For Si2N2O (Cmc2_1), the biaxial strain in the (001) plane is sought at which the mean nearest-neighbour distance equals 1.671 Å within a tolerance of 0.001 Å. The calculations are done with PBEsol in GPAW 26.7.0. Calculations can be carried out only at the following settings: -4.5, -3, -1.5 and 0 %.

The search begins at -4.5 %, where the result is 1.667 Å.
It is known that stretching a crystal usually moves its atoms apart. As the value so far is too low, the next setting lies on the side this indicates, and the run at -1.5 % gives 1.674 Å.
Taking the last two runs and assuming a straight line, the target is expected near -2.8 %. The nearest possible setting is -3 %, and it gives 1.670 Å.
The target is reached at -3 %, where the result is 1.670 Å. This required three runs.